Which of 14 crystals that contain cadmium has a formation energy of -2.47 eV/atom, within 0.07 eV/atom? The formation energy is calculated for one candidate at a time with r2SCAN in VASP.

For each candidate, the mean nearest-neighbour distance is already known from earlier calculations. The values follow.

| candidate | mean nearest-neighbour distance (Å) |
|---|---|
| MgCd3SeS3 (R3m) | 2.5050 |
| Cd4SeS3 (C2/m) | 2.7227 |
| CdCO3 (Pnma) | 1.4928 |
| MgCd7Si4 (P-43m) | 2.7621 |
| LiCdPtSn (F-43m) | 2.8341 |
| CdCo2Ge (Heusler) | 2.5885 |
| ZnCd6Te6Se (Cm) | 2.7367 |
| MnCdS2 (P-3m1) | 2.6471 |
| CdBiS2I (C2/m) | 2.6820 |
| HfCdMoO6 (P312) | 1.9839 |
| Zn2Cd9HgS12 (Cm) | 2.4663 |
| Cd2SiSnP4 (I-4) | 2.3680 |
| Al2GaCd3As3Se3 (Cm) | 2.4883 |
| Cd3Ag2Sn (C2/m) | 2.9885 |

Among crystals that contain cadmium, those with a larger mean nearest-neighbour distance mostly have a higher formation energy. Earlier results show this. The search uses it. The search starts with Cd3Ag2Sn. The result is 0.05 eV/atom. That is too high. The next candidate has a smaller mean nearest-neighbour distance. It is HfCdMoO6, at 1.9839 Å, and it gives -2.50 eV/atom. Its value meets the target of -2.47 eV/atom. This is the crystal that was looked for.